# Which of the crystals of space group Cmme has the wanted formation energy

Target formation energy: 0.299 eV/atom, within 0.030 eV/atom. Candidates: 9 crystals of space group Cmme. Calculated one by one, LDA, Quantum ESPRESSO 7.5.

Table of candidates with their known mean atomic mass:

\begin{tabular}{lr}
\hline
candidate & mean atomic mass (u) \\
\hline
CuAgO & 62 \\
TiMo & 72 \\
AlW & 105 \\
InCuO & 65 \\
CuW & 124 \\
InAgO & 80 \\
InAuO & 109 \\
CuAuO & 92 \\
AgW & 146 \\
\hline
\end{tabular}

We pick using a trend seen before in crystals of space group Cmme. Those with a higher mean atomic mass mostly have a higher formation energy. The trend is not assumed beyond crystals of space group Cmme. First candidate: CuAuO. Formation energy: −0.250 eV/atom. Under target, so higher mean atomic mass next. Candidate AgW, mean atomic mass 146 u. Result: 0.305 eV/atom. This is the crystal we were looking for. The search ends.